**Maximum zone-centre phonon frequency without LO shift across crystals of space group Fm-3m: finding a match to the target**

Out of 15 crystals of space group Fm-3m, which one has a maximum zone-centre phonon frequency without LO shift of 802.91 cm⁻¹ within 20.00 cm⁻¹? Candidates are calculated one at a time with PBE in the unnamed plane-wave code to answer this.

For each candidate, the bulk modulus is known from previous calculations and is shown below.

```
candidate	bulk modulus (GPa)
Sr2HfPbO6	134
Y2Sc6CN	75
CaLaFe2O6	166
Rb2TaCl6	10
Ba2SbPO6	137
KHf2TiO6	158
Cs2NaMoF6	34
Sr2MgBiO6	104
Cs2SnCl6	8
TaAlPb2O6	172
NaYZr2O6	161
Ba2TiPbO6	131
Cu6PtAs	144
ZrTiPb2O6	165
KYHf2O6	165
```

Since earlier results for crystals of space group Fm-3m show that a higher bulk modulus mostly comes with a higher maximum zone-centre phonon frequency without LO shift, that relation is used to decide which candidate to try.

The first candidate is Cs2SnCl6, and its maximum zone-centre phonon frequency without LO shift comes out at 279.56 cm⁻¹.

The result is too low, so a crystal whose bulk modulus is higher comes next. That is Ba2SbPO6 (137 GPa), which gives 656.56 cm⁻¹.

That is too low, so the next candidate should have a bulk modulus that is higher: TaAlPb2O6, with 172 GPa. It gives 791.69 cm⁻¹.

This crystal fits the requirement, so no further candidates need to be checked.